**A search over crystals of space group P4mm for a given effective electron mass**

The task is to pick out, from 15 crystals of space group P4mm, a crystal whose effective electron mass is 0.573 mₑ within 0.010 mₑ. Each candidate is calculated in turn with PBE, using GPAW. For reference, these are the band gaps of the candidates, known from earlier calculations:

| candidate | band gap (eV) |
|---|---|
| NaBiI2F2 | 1.5 |
| K2Ca2BiAs | 1.0 |
| Cs2BrCl | 4.4 |
| Ba2Sr2TeSe3 | 1.9 |
| Ba2TiPbO6 | 0.9 |
| K2Ca2AsP | 1.5 |
| CaZrO3 | 3.6 |
| Mg2TiSnO6 | 2.5 |
| BaCaHf2O6 | 3.5 |
| K2Ca2SbAs | 1.4 |
| BaCa2AsP | 1.6 |
| NaBiCl2F2 | 2.7 |
| LiAg3Br2Cl2 | 0.8 |
| NaSc2NbO6 | 1.9 |
| ZrSnO3 | 1.4 |

Earlier results for crystals of space group P4mm show that those with a larger band gap mostly have a larger effective electron mass, so I used that to guide the choice. The first calculation, for ZrSnO3, gave 0.348 mₑ. Since the result is below the target, I moved to a larger band gap and took BaCaHf2O6 (3.5 eV), which gave 0.566 mₑ. Since that is close enough to 0.573 mₑ, this crystal is the one the search was meant to find, and the search ends after two runs.